# Search among crystals that contain oxygen for a specified band gap

The aim is to find which of 11 crystals that contain oxygen has a band gap of 9.1 eV, to within 0.2 eV. The band gap is calculated for one candidate at a time with DD-PBE0 in VASP. Prior to these calculations, all structures had been relaxed using HSE06. The mean atomic mass is already known for every candidate and is listed below.

| candidate | structure | mean atomic mass (u) |
|---|---|---|
| Zn2GeO4 | I-42d | 38 |
| CaSi2O5 | C2/c | 22 |
| Ba4ZrHfTi2O12 | I4/mmm | 55 |
| TiSnO4 | I-4m2 | 38 |
| Na2CO3 | P6_3/mcm | 18 |
| CaPb2O5 | C2/c | 67 |
| Sr2ZrSnO6 | P4/mmm | 48 |
| NbAlO4 | C2/m | 31 |
| BiFeO3 | R3c | 63 |
| CuScO2 | R-3m | 35 |
| LaAlO3 | R-3c | 43 |

Among crystals that contain oxygen, a higher mean atomic mass has mostly gone with a smaller band gap in earlier results. This trend is used to choose which candidate to try.

The search starts with TiSnO4, which gives 4.2 eV.

This is too low, so a crystal with a lower mean atomic mass comes next: Na2CO3, whose mean atomic mass is 18 u. It gives 9.0 eV.

This crystal is therefore the one being looked for.